Which of 12 films that contain silver has an electron affinity of 4.59 eV, within 0.06 eV? This is found by calculations with HSE06@PBE in GPAW 26.7.0, one candidate at a time. Relaxation of the structures was done beforehand, with LDA. For each candidate, band gap has already been calculated. The results are given in the table.

\begin{tabular}{lrrr}
\hline
candidate & crystal structure & film & band gap (eV) \\
\hline
Ag6SO2(111) & – & 8 Å, S at the surface & 2.1 \\
Ag2Se(100) & Cmcm & 9.0 Å & 1.4 \\
AgGaS2(110) & I-42d & 4.0 Å & 3.6 \\
NaAg2SbS4(100) & I-42m & 12.1 Å & 2.0 \\
BeGaAgS3(100) & P-1 & 14.6 Å & 1.6 \\
Ag2O(111) & – & 8 Å, O at the surface & 1.5 \\
Ag6SeO2(111) & – & 8 Å, Se at the surface & 2.0 \\
YAgSe2(11-20) & P3m1 & 4.1 Å & 2.8 \\
Ag3AuS2(0001) & R32 & 11.0 Å & 1.8 \\
AlAgTe2(110) & I-42d & 11.0 Å & 2.1 \\
KNa2AgH4(110) & – & 10 Å, Ag at the surface & 2.2 \\
AgInTe2(110) & I-42d & 9.0 Å & 1.8 \\
\hline
\end{tabular}

For films that contain silver, earlier results indicate that a larger band gap mostly goes with a smaller electron affinity. The candidates are chosen with this in mind.

The search begins with KNa2AgH4(110). It gives 2.63 eV. The value is too low. The next candidate, Ag2Se(100), has a smaller band gap (1.4 eV). For it, 4.60 eV is obtained. The crystal sought has therefore been found.